Which of 12 crystals that contain barium had a formation energy of −2.391 eV/atom, within 0.100 eV/atom? We calculated one candidate after another with r2SCAN in VASP.

The volume per atom of each candidate was known from earlier calculations:

```
candidate	structure	volume per atom (Å³)
BaCaSnO4	Cmc2_1	15.174
Ba3NiO4	I4/mmm	17.274
Ba2SrZr2SnO9	Cmmm	14.417
Ba3BPO7	P6_3mc	16.167
BaRu2As2	I4/mmm	21.524
BaNa6As	R-3m	34.896
BaSrHf2O6	Cmcm	14.045
Ba3NaN	P6_3/mmc	43.608
Ba2TaOsO6	P4/mmm	13.487
BaSrZrHfO6	F-43m	14.370
BaC2	R-3m	19.649
Ba2BiSbO6	R-3	15.730
```

We relied on a trend seen earlier for crystals that contain barium, where those with a larger volume per atom mostly also had a higher formation energy.

The formation energy of BaCaSnO4, the first candidate, was −2.605 eV/atom. Too low: the next choice was Ba3BPO7, whose volume per atom was larger at 16.167 Å³. The result was −3.109 eV/atom. Ba3BPO7 did not follow the rule of thumb, and its result moved away from the target. The volume per atom was clearly not all that mattered, and we kept going. Since the result was too low, we chose BaC2, with a larger volume per atom of 19.649 Å³. It gave −0.074 eV/atom. From a straight line through the two latest results, the target lay near a volume per atom of 16.991 Å³. We took Ba3NiO4, at 17.274 Å³, and obtained −2.346 eV/atom. This was the crystal being looked for, and the search ended there.